From 12 crystals of space group P-3m1 that contain sulfur, a crystal is to be identified whose minimum optical phonon frequency is 53.53 cm⁻¹, within 3.00 cm⁻¹. The minimum optical phonon frequency is obtained one candidate at a time from PBEsol calculations in Quantum ESPRESSO.

The table below lists the mean atomic mass of each candidate, which is already known.

| candidate | mean atomic mass (u) |
|---|---|
| Zr2SN2 | 48.50 |
| BaAg2S2 | 83.44 |
| Hf2SN2 | 83.41 |
| BaSr2S3 | 68.12 |
| CdPb2S3 | 103.83 |
| Sn2PbSe2S | 105.77 |
| Sr3SeS2 | 67.66 |
| BaPb2S3 | 107.98 |
| Ca3SeS2 | 43.89 |
| BaCa2S3 | 52.28 |
| K2BaS2 | 55.93 |
| Bi3Se2S | 136.16 |

The choice is guided by earlier results for crystals of space group P-3m1 that contain sulfur: where the mean atomic mass is higher, the minimum optical phonon frequency mostly takes a smaller value.

The search begins with BaPb2S3. Its minimum optical phonon frequency is calculated to be 43.15 cm⁻¹. As the value falls short of the target, the next candidate should have a lower mean atomic mass. This is Sn2PbSe2S, at 105.77 u, which gives 43.19 cm⁻¹. Since the value is too low, a candidate with a lower mean atomic mass is chosen, namely CdPb2S3 (103.83 u). The calculation gives 50.10 cm⁻¹. The value is too low. Taking BaAg2S2 next, whose mean atomic mass is 83.44 u and thus lower, gives 53.65 cm⁻¹. As this agrees with the target value of 53.53 cm⁻¹ within the tolerance, this crystal is the one sought.